Search of crystals that contain bromine for a wanted effective electron mass

For 12 crystals that contain bromine, the aim was to find one with an effective electron mass of 0.296 mₑ, within 0.010 mₑ. The effective electron mass was obtained one candidate at a time, with PBE in SIESTA. For each candidate the minimum direct gap was known beforehand from earlier calculations, as shown in the following table.

| candidate | structure | minimum direct gap (eV) |
|---|---|---|
| Cs2Ba2Br3Cl3 | P-4m2 | 4.183 |
| Cs2AgSbBr6 | Fm-3m | 1.922 |
| CsGeI2Br | Pmmm | 1.860 |
| Cs2SnI4Br2 | Imm2 | 0.441 |
| K2CuBr2Cl | P3m1 | 1.453 |
| Cs3BiSbBr9 | P3m1 | 2.325 |
| CsBrF | I4/mmm | 2.473 |
| KTlBr2 | P-3m1 | 3.316 |
| Tl3Br2Cl | P-6m2 | 2.243 |
| Cs2Sn2Br3Cl3 | P-4m2 | 0.807 |
| NaLiBrCl | R3m | 4.537 |
| LiBr | rock salt | 4.913 |

In the search, use was made of earlier results for crystals that contain bromine, which show that a larger effective electron mass is mostly found together with a larger minimum direct gap.

A value of 0.206 mₑ was obtained for CsGeI2Br, the first candidate. To bring the result up, Tl3Br2Cl was taken next, as its minimum direct gap of 2.243 eV is larger. It gave 0.293 mₑ. This crystal is therefore the one that was looked for, and the search was ended there.